Search over biaxial strain in the (0001) plane for a given mean nearest-neighbour distance of Si2GeSnC2 (P3m1)

At which biaxial strain in the (0001) plane does the mean nearest-neighbour distance of Si2GeSnC2 (P3m1) come to 1.995 Å, within 0.001 Å? Calculations with PBEsol in VASP 6.6.1 are used to answer this. Only the following settings can be computed: 0, +1.2, +2.4 and +3.6 %.

Starting at +1.2 %, the result is 1.997 Å. The last result is too high. Given that stretching a crystal usually moves its atoms apart, the search moves to 0 %. This setting yields 1.992 Å. The results for 0 % and +1.2 % enclose 1.995 Å, yet both fall outside the tolerance, and these two settings are neighbours. The best available result is therefore 1.997 Å, from +1.2 %. On a straight line between the two, the target is reached at about +0.7 %.